## Finding a crystal with a chosen ionisation energy among films that contain gallium

Out of 9 films that contain gallium, we look for one with an ionisation energy of 5.92 eV, within 0.06 eV, and compute the ionisation energy one candidate at a time with optB88-vdW in CP2K. The geometry comes from another method: we relax each crystal structure with PBE before computing anything else.

Here is the band gap for each candidate, taken from earlier calculations.

```
candidate	crystal structure	film	band gap (eV)
AlGa4As5(11-20)	R3m	6.1 Å	0.397
K3GaP2(110)	C2/c	21.8 Å	0.994
AlGaIn2N4(11-20)	P3m1	8.4 Å	0.732
Ga2PN(11-20)	R3m	3.6 Å	2.173
Al3Ga2SbAs4(11-20)	R3m	4.1 Å	1.688
AlGaB2N4(11-20)	P3m1	4.3 Å	1.505
GaAs(110)	zinc blende	4.1 Å	1.395
VGaC2(10-10)	P6_3mc	14.3 Å	0.176
Al4GaSbAs4(11-20)	R3m	4.1 Å	1.828
```

Earlier results for films that contain gallium show that those with a larger band gap mostly have a higher ionisation energy. We use that to pick which candidate to try.

We start with K3GaP2(110), and its ionisation energy comes out at 3.59 eV. The result is below the target, so we go for a larger band gap. With Al4GaSbAs4(11-20), at 1.828 eV, we get 5.48 eV. Fitting a straight line to the last two results, we land at a band gap of roughly 2.022 eV. Among those left, Ga2PN(11-20) is closest with 2.173 eV, and it gives 5.88 eV. This crystal meets 5.92 eV, and we need to look no further.